**RuO2 (rutile): maximum zone-centre phonon frequency without LO shift against biaxial strain in the (001) plane**

Which biaxial strain in the (001) plane brings the maximum zone-centre phonon frequency without LO shift of RuO2 (rutile) to 552.5 cm⁻¹? We accept results within 3.0 cm⁻¹. Each run is done with tblite at the GFN1-xTB level. Runs can be done at -2.25, -1.5, -0.75 and 0 % and nowhere else. Any answer has to come from one of these settings.

We start at 0 %. The result is 532.4 cm⁻¹.

Run one sat at the edge of the available settings. The value it gave was too low. So the search can only move one way from here. Next up is -0.75 %, which gives 553.6 cm⁻¹.

This matches 552.5 cm⁻¹ within the tolerance. No further runs are needed.